Screening crystals that contain strontium by band gap

Here is the search for a band gap of 0.53 eV, within 0.10 eV, among 11 crystals that contain strontium. Each candidate was calculated in turn with PBEsol in SIESTA 5.4.2.

I have listed the formation energy for every candidate below, as known from earlier calculations.

```json
[
  {"candidate": "Ba2SrTi3O9", "structure": "Cmmm", "formation energy (eV/atom)": -3.4006},
  {"candidate": "Ba3SrTa2O9", "structure": "P-3m1", "formation energy (eV/atom)": -3.2324},
  {"candidate": "SrCaTaFeO6", "structure": "F-43m", "formation energy (eV/atom)": -2.7704},
  {"candidate": "Sr2ZrTiO6", "structure": "P4mm", "formation energy (eV/atom)": -3.5022},
  {"candidate": "SrFePbBi", "structure": "I4/mmm", "formation energy (eV/atom)": -0.0988},
  {"candidate": "BaSrTa2O6", "structure": "Amm2", "formation energy (eV/atom)": -2.9457},
  {"candidate": "SrCu2Sb2", "structure": "P4/nmm", "formation energy (eV/atom)": -0.4224},
  {"candidate": "SrAgPO4", "structure": "Cmcm", "formation energy (eV/atom)": -2.2035},
  {"candidate": "BaSrBi", "structure": "Imm2", "formation energy (eV/atom)": -0.8716},
  {"candidate": "SrZr2PbS6", "structure": "Pmm2", "formation energy (eV/atom)": -1.5522},
  {"candidate": "SrHf2PbO6", "structure": "Fm-3m", "formation energy (eV/atom)": -3.1351}
]
```

For crystals that contain strontium, previous results suggest that the formation energy and the band gap mostly move in opposite directions. Candidates with a higher formation energy should therefore have a smaller band gap, and I chose on that basis.

I started with Sr2ZrTiO6, which gave 1.90 eV. Too high, so I picked SrAgPO4, whose formation energy of -2.2035 eV/atom is higher. Its result was 1.99 eV. For SrAgPO4 the result went the opposite way from what the formation energy suggested, so the formation energy is not the only factor. To bring the value down, I chose BaSrBi, with a higher formation energy of -0.8716 eV/atom, and it gave 0.00 eV. Going by a straight line through the last two results, a formation energy of about -1.2263 eV/atom should hit the target. That made SrZr2PbS6, with -1.5522 eV/atom, the next choice, and it gave 0.49 eV. That puts it within the tolerance, so I stopped the search with this crystal.